The question was which of 13 crystals of four elements had a formation energy of -3.0318 eV/atom, within 0.1000 eV/atom. The formation energy was calculated for one candidate at a time with SevenNet-0+D3(BJ) in SevenNet. Below, each candidate is listed with its mean nearest-neighbour distance, taken from earlier calculations.

```
candidate    structure  mean nearest-neighbour distance (Å)
Al2GaInSe6          R3                                 2.54
ThCa2HfBr12       Pmm2                                 2.87
Sr2ZrHfO6         Amm2                                 2.18
SrLi3InTe4       P-43m                                 2.86
TaNbBi2O8           P2                                 2.01
AlGaSbAs            Cm                                 2.51
GaTlBi2O6        P-6m2                                 2.13
Y2ScAlO6          C2/m                                 1.99
Sr2TaInO6       P4/mmm                                 2.16
HfTiN2Cl2         Pmm2                                 2.20
NaCeTi2O6        Fm-3m                                 2.09
AlGaInP3            Cm                                 2.39
Ba2YNbO6         Fm-3m                                 2.24
```

Among crystals of four elements, a larger mean nearest-neighbour distance had mostly gone with a higher formation energy in earlier results. The choice was guided by this.

AlGaSbAs was calculated first. Its formation energy was -0.2352 eV/atom. To bring the value down, Y2ScAlO6 was calculated next, its mean nearest-neighbour distance being 1.99 Å and thus smaller. The result was -3.5095 eV/atom. Drawing a straight line through the previous two results pointed to a mean nearest-neighbour distance of about 2.07 Å. Among those left, NaCeTi2O6 (2.09 Å) was closest. Its result was -3.0442 eV/atom. This crystal matched the target of -3.0318 eV/atom, and the search was ended after three runs.